The goal is a crystal with a formation energy of -0.65 eV/atom, within 0.03 eV/atom. The candidates are 11 crystals of three elements. We compute them one after another with SG4 in VASP 6.6.1.

For guidance, the known mean atomic mass of each candidate appears below.

```
candidate,mean atomic mass (u)
Al2AsN (Cm),36
Al6PtRu5 (C2/m),72
Ga2In5Sb7 (R3m),112
BiSbTe3 (C2/m),143
AlInAu6 (P4/mmm),165
AlAgS2 (P-4m2),50
In2SeS (P4/mmm),85
TaRuGe (P-6m2),118
Ga2TeSe2 (I4_1md),85
Ga2TeS2 (I4_1md),66
MgHg3Te4 (P-43m),142
```

Previous results on crystals of three elements indicate that the formation energy is mostly higher where the mean atomic mass is higher. The search relies on this trend. Our first candidate, Ga2TeSe2, yields -0.46 eV/atom. Since the value is above the target, we try AlAgS2, with a lower mean atomic mass of 50 u. This gives -0.65 eV/atom. This crystal is therefore the one sought, and the search ends.